At what biaxial strain in the (0001) plane does the volume per atom of SiC (P6_3mc) come to 10.61 Å³ within 0.03 Å³? I determined this with WC calculations in GPAW. The available runs cover -1.2, 0, +1.2 and +2.4 % and nothing in between.

The first run, at 0 %, gives 10.38 Å³. At this point the value was too low, and it is known that stretching a crystal usually gives it more volume. Following that, I tried +1.2 %, which gave 10.60 Å³. That is within the tolerance, so I ended the search here after two runs.